The search covers 9 crystals of space group Pmmn for a density of states near the Fermi level of 0.37 states/eV per atom, within 0.01 states/eV per atom. Each candidate is run separately with r2SCAN+rVV10 in VASP. All crystal structures had been relaxed with another method, PBEsol, before these runs. The mean atomic mass of each candidate is already known:

| candidate | mean atomic mass (u) |
|---|---|
| Nb2CN | 53.0 |
| ZrTiN2 | 41.8 |
| Ag3Sn | 110.6 |
| Cu3Sn | 77.3 |
| InAu2Sb | 157.6 |
| NbNi3 | 67.2 |
| ZrTiSi2 | 48.8 |
| PdSi | 67.3 |
| OsB2 | 70.6 |

Since a higher mean atomic mass has mostly meant a lower density of states near the Fermi level for crystals of space group Pmmn in earlier results, the next candidate is picked by its mean atomic mass.

1. Starting with Ag3Sn, the calculated density of states near the Fermi level is 0.24 states/eV per atom.
2. To go up, the next choice is OsB2, whose mean atomic mass of 70.6 u is lower. It gives 0.19 states/eV per atom.
3. Against the rule of thumb, OsB2 lands further from the target. The mean atomic mass alone does not decide the result, and the search continues. Since the result falls short of the target, the next candidate is chosen with a lower mean atomic mass. This is ZrTiN2, with a mean atomic mass of 41.8 u, and its calculation yields 0.37 states/eV per atom.

That matches the target of 0.37 states/eV per atom, so this is the crystal sought, found after three runs.